Finding the strain along [001] under uniaxial stress that gives ZrO2 (P4_2/nmc) a set uniaxial stress

Find, with PBEsol in Quantum ESPRESSO 7.5, the strain along [001] under uniaxial stress that gives ZrO2 (P4_2/nmc) a uniaxial stress of -10.59 GPa within 0.90 GPa. Only the settings -3, -1.5, +1.5 and +3 % are available for runs.

The first run, at -1.5 %, gives -4.78 GPa. So far the value is too high, and more stretching needs more tensile stress. This points to -3 %, giving -10.32 GPa. The target of -10.59 GPa is met within the tolerance, and the search stops here.